Which of 15 crystals of two elements has a linear thermal expansion coefficient at 300 K of 3.53 ×10⁻⁶/K, within 0.70 ×10⁻⁶/K? This is answered by calculating the linear thermal expansion coefficient at 300 K of one candidate at a time, with PBEsol in Quantum ESPRESSO. Earlier calculations give the Debye temperature for every candidate, as shown in the following table.

| candidate | elastic Debye temperature (K) |
|---|---|
| PdGe2 (fluorite) | 134 |
| InBr (Cmcm) | 144 |
| Zr3Au (Pm-3n) | 303 |
| BaSi2 (CdI2 type) | 340 |
| BaO (rock salt) | 303 |
| GaN (P4_2/mnm) | 563 |
| HfS2 (Fd-3m) | 265 |
| SrCd (CsCl type) | 192 |
| VAs (NiAs type) | 480 |
| Al2Pd (antifluorite) | 345 |
| TiPd3 (Cu3Au type) | 426 |
| YPd3 (Cu3Au type) | 322 |
| YGa2 (P6/mmm) | 371 |
| BaBr2 (fluorite) | 153 |
| VMo3 (Fm-3m) | 466 |

Among crystals of two elements, earlier results suggest that the linear thermal expansion coefficient at 300 K mostly falls as the Debye temperature rises. The search uses this to choose the next candidate.

1. First, YGa2 is calculated. Its linear thermal expansion coefficient at 300 K is 12.86 ×10⁻⁶/K.
2. To bring the result down, the search picks a crystal with a higher Debye temperature: VAs (480 K). It gives 9.26 ×10⁻⁶/K.
3. Too high, so the next choice is GaN, whose Debye temperature is higher (563 K). The result is 3.62 ×10⁻⁶/K.

This crystal meets the target of 3.53 ×10⁻⁶/K, which ends the search.